### Biaxial strain in the (110) plane as a means of setting the density of SiC (zinc blende)

The question addressed here is what biaxial strain in the (110) plane gives SiC (zinc blende) a density of 3.140 g/cm³, within 0.006 g/cm³. It is answered by a sequence of PET-OMAD-S calculations in UPET. Calculations are available only at the following settings: 0, +0.75, +1.5 and +2.25 %.

Starting at 0 %, the value obtained is 3.218 g/cm³. So far the result is too high. It is known that stretching a crystal usually lowers its density. The search therefore moves to +0.75 %, which yields 3.178 g/cm³.

A straight line through the last two runs reaches the target at about +1.46 %. The nearest available setting is +1.5 %, which gives 3.138 g/cm³. This is close enough to the target of 3.140 g/cm³ to satisfy the tolerance. The search therefore ends, having required three runs.